We seek the thickness of a film with (110) faces at which AlAs (zinc blende) has an electron affinity of 4.029 eV, within 0.010 eV. The calculations use HSE06@PBE in GPAW 26.7.0. The geometry of each crystal was first relaxed with PBE. The available settings are 4.1, 8.1, 12.2 and 16.2 Å. No others can be used.

The search begins at 16.2 Å. This gives 4.054 eV. An extreme setting was tried first. The value there is too high. Only one direction is left open. Setting 12.2 Å is run next. It yields 4.030 eV. The target of 4.029 eV is met within the tolerance. The search stops here.